Goal: an in-plane stress of 2.350 GPa for MgZnO2 (P3m1), within 0.200 GPa, by tuning the biaxial strain in the (11-20) plane. Calculations: PBEsol+D3 in SIESTA 5.4.2. My runs have to be done at one of -1.5, -0.75, +0.75 and +1.5 %.

First setting tried: +0.75 %. Result: 0.996 GPa. The current value is too low, and more stretching needs more tensile stress. That points me to +1.5 %, which came out at 2.249 GPa. Close enough to 2.350 GPa. Search done.